The goal is a volume per atom of 22.42 Å³ for SiGe5 (P3m1), with a tolerance of 0.04 Å³. We vary the biaxial strain in the (11-20) plane and calculate each case with Tersoff in LAMMPS 22 Jul 2025. The choice is restricted. Runs are possible at 0, +0.75, +1.5 and +2.25 %, and not at values in between.

The search begins at 0 %, and this run gives 22.16 Å³.

Here the result is too low. Since stretching a crystal usually gives it more volume, we can tell where to look rather than guess. The next run uses +1.5 %, and it yields 22.67 Å³.

Following the straight line through the last two runs leads to about +0.76 %. So the next run is at +0.75 %, which yields 22.42 Å³.

That value is near enough to the target, so we stop after three runs.